**A target volume per atom: choosing among crystals that contain arsenic**

The task: among 11 crystals that contain arsenic, find one with a volume per atom of 26.66 Å³, within 0.60 Å³. Each candidate takes a PBE calculation in the unnamed code, run one after another.

The mean atomic mass of every candidate is already known:

| candidate | structure | mean atomic mass (u) |
|---|---|---|
| SbAs | C2/m | 98.34 |
| Al3GaIn2As6 | P3m1 | 69.15 |
| NbAsSe4 | Cmmm | 80.62 |
| Ga2AsP | P-4m2 | 61.34 |
| Mn3Ni3AsP2 | P-62m | 53.08 |
| Mn3Ni3AsP2 | P-6 | 53.08 |
| Al4SbAs2P | Pmm2 | 51.31 |
| Ga2In2As3N | Pm | 75.98 |
| Ga5AsP4 | Imm2 | 54.74 |
| TaAsP4O10 | Pc | 33.73 |
| Ga4In3Sb4As3 | R3m | 95.37 |

Earlier results for crystals that contain arsenic show that those with a higher mean atomic mass mostly have a larger volume per atom. We use this to guide the choice.

Candidate one is Mn3Ni3AsP2 (P-6), and its volume per atom is 11.93 Å³. This lies below the target. A crystal with a higher mean atomic mass comes next, namely SbAs (98.34 u), and the result is 26.92 Å³. That matches 26.66 Å³ closely enough, and we have found our crystal.